Which of 12 crystals of 5 elements has a band gap of 6.47 eV, to within 0.10 eV? The band gap is obtained candidate by candidate from HSE06@PBE calculations in GPAW 26.7.0. All structures had been relaxed with PBEsol prior to the calculations reported here.

The table below lists the candidates together with their known mean atomic mass.

<table>
<tr><th>candidate</th><th>mean atomic mass (u)</th></tr>
<tr><td>Al2Ga2SbAsP2 (P-4)</td><td>57</td></tr>
<tr><td>HfSi2GeSn2N8 (Cm)</td><td>47</td></tr>
<tr><td>YBiSbBrO4 (I4/mmm)</td><td>70</td></tr>
<tr><td>Zn2Cd2TeSeS2 (P-42_1m)</td><td>78</td></tr>
<tr><td>Al3In3SbAs3P2 (P31m)</td><td>69</td></tr>
<tr><td>LiMgAgC2O6 (R3)</td><td>24</td></tr>
<tr><td>LiNbAlSbO6 (Pm)</td><td>34</td></tr>
<tr><td>Mg4Zr2SiGeN8 (P1)</td><td>31</td></tr>
<tr><td>SrCa2Ga3Ge3H3 (R3)</td><td>50</td></tr>
<tr><td>Al4Ga3InAs2P6 (Pm)</td><td>48</td></tr>
<tr><td>SrZrHfPbO6 (F-43m)</td><td>66</td></tr>
<tr><td>Li4H4SeSO10 (P1)</td><td>15</td></tr>
</table>

In earlier work on crystals of 5 elements, crystals with a higher mean atomic mass were mostly found to have a smaller band gap. The search uses this tendency to select candidates.

For the first candidate, SrCa2Ga3Ge3H3, the calculation gives 0.94 eV. This is too low, so a crystal with a lower mean atomic mass is taken next: Li4H4SeSO10, whose mean atomic mass is 15 u. It gives 6.41 eV. This crystal thus meets the target of 6.47 eV within the tolerance and ends the search after two runs.